### Searching among crystals that contain iron for a target net spin moment per atom

Here the question was which of 10 crystals that contain iron reaches a net spin moment per atom of 1.93 μB, to within 0.07 μB. The candidates were done one after another with SCAN in VASP 6.6.1. For the crystal structures, a relaxation with another method, PBEsol, was done first.

Previous calculations provide the density of states near the Fermi level of all candidates, as follows:

```
candidate           DOS within 0.2 eV of the Fermi level (states/eV per atom)
Ba2MnFeO6 (P4/mmm)                                                        0.1
MnFe2PtB4 (Pm)                                                            0.5
SrCaNbFeO6 (F-43m)                                                        0.4
Fe3Ni2Pt (Cmmm)                                                           0.5
Fe2Ni3Pt3 (Pmm2)                                                          0.5
Fe2GeO (Cmmm)                                                             0.5
Fe2CoNi (I-4m2)                                                           0.7
FePtB2 (I-4m2)                                                            0.3
FeCo4 (C2/m)                                                              0.6
FePd (WC type)                                                            1.0
```

Among crystals that contain iron, a higher density of states near the Fermi level has mostly gone with a larger net spin moment per atom in earlier results. I used that to guide the choice.

Starting with Fe2GeO, the calculated net spin moment per atom is 1.42 μB.

The result is below the target. I therefore moved to a crystal with a higher density of states near the Fermi level, namely FeCo4 (0.6 states/eV per atom), which gives 1.94 μB.

This crystal is the answer, since its result is within the tolerance of the target.